# Search among crystals that contain indium for a target band gap

A band gap of 0.66 eV, within 0.10 eV, is looked for among 10 crystals that contain indium. Candidates are calculated singly with LDA in CP2K. All structures had been relaxed beforehand, with PBEsol.

The mean atomic mass is already known for each candidate and is listed below.

```json
[
  {"candidate": "Sc3In", "structure": "Cu3Au type", "mean atomic mass (u)": 62.4},
  {"candidate": "GaInO3", "structure": "R32", "mean atomic mass (u)": 46.5},
  {"candidate": "AlGa6InN8", "structure": "P-42m", "mean atomic mass (u)": 42.0},
  {"candidate": "YInN2", "structure": "P2_1/m", "mean atomic mass (u)": 57.9},
  {"candidate": "ScInO3", "structure": "C2/m", "mean atomic mass (u)": 41.6},
  {"candidate": "ScInB2O6", "structure": "R32", "mean atomic mass (u)": 27.7},
  {"candidate": "In2MoB2", "structure": "Imm2", "mean atomic mass (u)": 69.4},
  {"candidate": "InCuSe2", "structure": "I-42d", "mean atomic mass (u)": 84.1},
  {"candidate": "YSc2In3N6", "structure": "C2", "mean atomic mass (u)": 50.6},
  {"candidate": "Ga2InN3", "structure": "P3m1", "mean atomic mass (u)": 49.4}
]
```

The candidates were chosen with the help of a trend seen in earlier results for crystals that contain indium: where the mean atomic mass is higher, the band gap is mostly smaller.

For GaInO3, the first candidate, a band gap of 1.51 eV is calculated. Since the value is too high, a higher mean atomic mass is looked for. Sc3In (62.4 u) is chosen and gives 0.00 eV. Fitting a straight line to the last two results gives a mean atomic mass of about 55.5 u. So YInN2 is next, at 57.9 u. Its result is 0.70 eV. With this, the sought crystal is found, and no further candidates were calculated.